Among 11 crystals that contain lithium, one with a mean nearest-neighbour distance of 2.06 Å (tolerance 0.03 Å) is sought. The mean nearest-neighbour distance is calculated candidate by candidate using PBE in Quantum ESPRESSO 7.5.

For each candidate, the mean atomic mass is known in advance:

| candidate | mean atomic mass (u) |
|---|---|
| Cs2LiMnC6N6 (Fm-3m) | 30.24 |
| LiFe6P4 (P-6m2) | 42.36 |
| BaSrLi2B6S12 (P1) | 31.29 |
| Na5Li2AgO4 (C2/m) | 25.06 |
| LiInSe (P4/mmm) | 66.91 |
| Li2Ag2Sn2SbAs3 (Fmm2) | 81.36 |
| Li6Br3N (Fm-3m) | 29.54 |
| Li6I3N (I4/m) | 43.63 |
| LiSn (P2/m) | 62.82 |
| Na2LiOs2O6 (R-3) | 48.12 |
| Li7Ag2N3 (R-3m) | 25.53 |

Among crystals that contain lithium, a higher mean atomic mass has mostly gone with a larger mean nearest-neighbour distance in earlier results. The search uses this to pick the next candidate.

1. The first candidate is Li2Ag2Sn2SbAs3, with a mean nearest-neighbour distance of 2.68 Å.
2. The value is above the target. The next candidate has a lower mean atomic mass: Na2LiOs2O6, at 48.12 u, which gives 2.07 Å.

With this result the crystal sought has been found, and the search ends.